This search concerns 13 crystals that contain antimony, of which one with a maximum zone-centre phonon frequency without LO shift within 10.00 cm⁻¹ of 366.45 cm⁻¹ is to be found. Each candidate is evaluated separately in VASP 6.6.1 with r2SCAN.

The table below lists the mean nearest-neighbour distance of the candidates, as determined in earlier calculations.

| candidate | structure | mean nearest-neighbour distance (Å) |
|---|---|---|
| Pb3SbN | Pm-3m | 2.751 |
| GaInSbP | Pmm2 | 2.530 |
| Ba2AgSb | Heusler | 3.605 |
| Al4Sb2AsP | P3m1 | 2.504 |
| Ga4SbAs2P | P3m1 | 2.449 |
| HfIrSb | half-Heusler | 2.725 |
| GaIn3Sb4 | Amm2 | 2.754 |
| CdSiSbN | P3m1 | 2.075 |
| KAg2Sb | Heusler | 3.131 |
| Ca2MgSbN | P4/mmm | 2.496 |
| Al2SbAs | P-4m2 | 2.537 |
| AlCdSbSe | R3m | 2.555 |
| BaCdSbF | P4/nmm | 2.811 |

In earlier results for crystals that contain antimony, the mean nearest-neighbour distance and the maximum zone-centre phonon frequency without LO shift mostly move in opposite directions: a larger mean nearest-neighbour distance goes with a lower maximum zone-centre phonon frequency without LO shift. This trend is used in selecting the next candidate.

The search begins with CdSiSbN, giving 881.53 cm⁻¹.

Since the value was above the target, KAg2Sb was tried next, with a larger mean nearest-neighbour distance of 3.131 Å. The result was 175.19 cm⁻¹.

Joining the last two results by a straight line, the target corresponds to a mean nearest-neighbour distance of approximately 2.845 Å. The calculation for BaCdSbF, the nearest remaining candidate at 2.811 Å, gave 229.76 cm⁻¹.

Being below the target, the result points to a smaller mean nearest-neighbour distance. For AlCdSbSe (mean nearest-neighbour distance 2.555 Å), the calculation gave 343.18 cm⁻¹.

A straight line through the last two results put the target at a mean nearest-neighbour distance of about 2.502 Å. Of the remaining candidates, Al4Sb2AsP came nearest (2.504 Å) and gave 428.12 cm⁻¹.

To bring the value down, the search moved to a larger mean nearest-neighbour distance: Al2SbAs, with 2.537 Å, gave 365.95 cm⁻¹.

The value falls within the tolerance, so the search was stopped at this crystal.